I look for a density of 5.712 g/cm³, within 0.200 g/cm³, among 8 crystals of the WC type. The calculations are done with PBE in VASP, one crystal at a time. For every candidate the mean atomic mass is known in advance, as the following table shows.

| candidate | mean atomic mass (u) |
|---|---|
| TiAg | 78 |
| TaAl | 104 |
| AlNi | 43 |
| HfC | 95 |
| TiCu | 56 |
| CuRu | 82 |
| TiAu | 122 |
| AlW | 105 |

For crystals of the WC type, I know from earlier results that the density mostly rises with the mean atomic mass. Where I need a higher density, I pick a candidate whose mean atomic mass is higher.

My first choice is HfC, with a result of 12.013 g/cm³. That is too high, so I turn to a crystal with a lower mean atomic mass: AlNi, at 43 u. It gives 5.649 g/cm³. That is within the tolerance, so this is the crystal I was looking for.